Finding a target mean nearest-neighbour distance among crystals of space group P3m1 that contain palladium

LDA calculations in GPAW are used to find, among 8 crystals of space group P3m1 that contain palladium, one with a mean nearest-neighbour distance of 2.736 Å. A result within 0.010 Å counts as a match. Candidates are calculated one by one. Each candidate is listed below with its mean atomic mass, which is already known.

```
candidate  mean atomic mass (u)
TiPdRuSi6                  47.1
InAuPdSn                  134.2
PdIrRuSi6                  63.1
NiPdRuSi6                  48.3
AuPdSnSb                  136.0
InAu2Pd                   153.8
CoCuPdSn                   86.9
In3NiPd                   101.9
```

Among crystals of space group P3m1 that contain palladium, those with a higher mean atomic mass mostly have a larger mean nearest-neighbour distance. The search uses this as a guide. The first candidate is TiPdRuSi6. Its mean nearest-neighbour distance comes out at 2.436 Å. This is too low. A crystal with a higher mean atomic mass is next: InAuPdSn, with 134.2 u. It gives 2.709 Å. By a straight line through the last two results, the target lies at a mean atomic mass of about 142.8 u. Among those not yet calculated, AuPdSnSb is closest, with 136.0 u. Its result is 2.729 Å. That is close enough to 2.736 Å. This crystal is the one looked for.